The strain along [001] under uniaxial stress is varied until the Fermi velocity of Sn (I4_1/amd) equals 12.650 ×10⁵ m/s to within 0.030 ×10⁵ m/s. Each run is a calculation with WC in PySCF. Prior to these calculations, all structures were relaxed with r2SCAN. The set of admissible settings is restricted to -1.2, 0, +1.2 and +2.4 %.

The first run, at 0 %, gives 12.821 ×10⁵ m/s.

This is too high. Since a single run does not show in which direction to move, a second run is made at +2.4 %, giving 12.443 ×10⁵ m/s.

Fitting a straight line to the two most recent runs gives an estimate of about +1.1 %. The nearest setting that can be used is +1.2 %, where the result is 12.633 ×10⁵ m/s.

As this lies within the tolerance, the search terminates here.